This search looked for the biaxial strain in the (001) plane that brought the density of KFeSe2 (C2/c) to 3.99 g/cm³, within 0.01 g/cm³, using PBEsol calculations in VASP 6.6.1. The calculations could be set up only at the following settings: -1.5, -0.75, 0, +0.75 and +1.5 %.

At 0 %, the first result was 4.10 g/cm³. At this point the result was too high. It is known that stretching a crystal usually lowers its density, so the search moved to +1.5 %. This gave 3.99 g/cm³. The result matched the target of 3.99 g/cm³ within the tolerance, and no further runs were made.